This search looked for the volume per atom at which Pt (fcc) had a pressure of −15.8 GPa, within 2.0 GPa. All runs used revPBE in the unnamed plane-wave code. Runs were limited to 14.584, 15.836, 16.487 and 17.121 Å³, and the answer was sought among these settings only.

At 15.836 Å³, the first calculation gave 0.0 GPa. So far the value had been too high. It is established that a smaller volume means a higher pressure, so 17.121 Å³ was chosen for the next run, and it gave −14.4 GPa. This result, −14.4 GPa at 17.121 Å³, met the target, and the search was complete after two runs.